### Determination of the biaxial strain in the (001) plane giving a set minimum direct gap for HfSnO4 (Cmmm)

Question: at which biaxial strain in the (001) plane does the minimum direct gap of HfSnO4 (Cmmm) reach 2.01 eV, within 0.01 eV? Answered by calculations with PBE in GPAW 26.7.0. The admissible settings are 0, +0.8, +1.6 and +2.4 %, and no others.

Starting at 0 %: 2.20 eV. Since the first run already sat at an end of the range and came out too high, every remaining candidate lies on one side of it. Next: +0.8 %. Result: 2.13 eV.

The last two runs, joined by a straight line, put the target near +2.17 %. Run at +2.4 %, the closest available: 2.01 eV. The target is 2.01 eV, and this result is within the tolerance. Total: three runs.